**Adjusting biaxial strain in the (100) plane to reach a specified strain normal to the plane in ZrTiO4 (Cmmm)**

The aim is to find the biaxial strain in the (100) plane at which ZrTiO4 (Cmmm) has a strain normal to the plane of -0.729 %, within 0.070 %. Each run is a PBE calculation in GPAW. The choice of setting is restricted to -1.6, -0.8, +0.8 and +1.6 %.

Run 1, at -1.6 %: 0.743 %. The search moves to +0.8 %, because the value is too high and a crystal that is stretched in a plane usually gets thinner across it. At +0.8 % the result is -0.370 %. A straight line through the last two runs reaches the target at about +1.57 %. The nearest available setting is +1.6 %, which gives -0.739 %. That meets the target of -0.729 %. Search complete.